Search of crystals that contain scandium for a specified value of band gap

The aim is to identify which of 14 crystals that contain scandium has a band gap of 1.32 eV, within 0.20 eV. The band gap is calculated for one candidate at a time, using r2SCAN in VASP 6.6.1. The following table gives the volume per atom of each candidate, taken from previous calculations.

| candidate | structure | volume per atom (Å³) |
|---|---|---|
| ScAuO2 | R-3m | 13.902 |
| LuSc3Os8 | P3m1 | 16.744 |
| ScPt2Sn | Heusler | 17.785 |
| Sc2GaB3Sb6 | P3m1 | 23.137 |
| La3ScN | Pm-3m | 27.786 |
| Sc3PbB | Pm-3m | 20.462 |
| ScNbO4 | I4_1/a | 10.972 |
| ScNbB2 | Pmc2_1 | 12.284 |
| ScAl6Ga4InN12 | P1 | 11.437 |
| YSc3In2N6 | Amm2 | 12.470 |
| YScAlInN4 | Pmm2 | 12.012 |
| Sc3AlGaN5 | I4mm | 10.566 |
| ScAlO3 | R3c | 9.772 |
| ScNb2GaO8 | C222 | 12.767 |

Among crystals that contain scandium, a larger volume per atom has mostly been found together with a smaller band gap in earlier results, and the search is directed accordingly.

The first calculation is carried out for ScNbO4 and yields a band gap of 3.81 eV. The value lies above the target. The search therefore moves to ScPt2Sn, whose volume per atom of 17.785 Å³ is larger, and obtains 0.00 eV. The straight line through the two latest results reaches the target at a volume per atom near 15.425 Å³. LuSc3Os8, whose volume per atom of 16.744 Å³ is the closest among those left, gives 0.00 eV. Being below the target, this result points to a crystal with a smaller volume per atom. YSc3In2N6, whose volume per atom is 12.470 Å³, gives 1.22 eV. This is the crystal that was sought, and the search concludes here.